The question now is at which strain along [001] under uniaxial stress the volume per atom of Ta2W3CN4 (Amm2) reaches 10.515 Å³, to within 0.004 Å³. I answer it with PET-MAD-S 1.6 calculations in UPET 0.3.1. For this question I work with the settings -0.5, 0, +0.5 and +1 % only, because those are the ones at which a run can be done.

My first calculation is at 0 %. It gives 10.461 Å³. The current result is too low. I use the fact that stretching a crystal usually gives it more volume, so +0.5 % is the natural next step. It gives 10.486 Å³. Drawing a straight line through the last two results, I expect the target near +1.08 %. I take the closest available setting, +1 %, and get 10.514 Å³. This is close enough to the target of 10.515 Å³, and the search ends after three runs.

I collect every run from the steps above in the following table, in the order in which they were made.

| strain (%) | volume per atom (Å³) |
|---|---|
| 0 | 10.461 |
| 0.5 | 10.486 |
| 1 | 10.514 |